Sought is a crystal among 9 films with (001) faces whose ionisation energy lies within 0.100 eV of 8.929 eV. Calculations use HSE06@PBE in GPAW, one candidate after another. The crystal structures were relaxed beforehand with another method, LDA. Given data: the band gap of every candidate, taken from earlier calculations.

```
candidate     crystal structure                    film  band gap (eV)
Si5S2O8(001)                  –   9 Å, S at the surface           4.21
Ba2SnO4(001)             I4/mmm                  19.8 Å           4.11
CaO(001)              rock salt                  14.2 Å           4.33
NaF(001)              rock salt                   9.0 Å           7.83
Na4Br2O(001)             I4/mmm                  14.5 Å           3.77
MgCdO2(001)                   –  8 Å, Cd at the surface           1.53
ZrHfO4(001)              P2_1/c                   5.3 Å           5.36
SiO2(001)              P4_32_12                   5.2 Å           5.30
ZrSO(001)                 P2_13                   8.5 Å           3.25
```

Since earlier results for films with (001) faces mostly pair a larger band gap with a higher ionisation energy, this trend directs the search.

1. For Si5S2O8(001), the first candidate, the calculation gives 7.882 eV.
2. Below the target: a larger band gap is needed, and SiO2(001), at 5.30 eV, gives 8.985 eV.

That matches the target of 8.929 eV, and the search stops after two runs.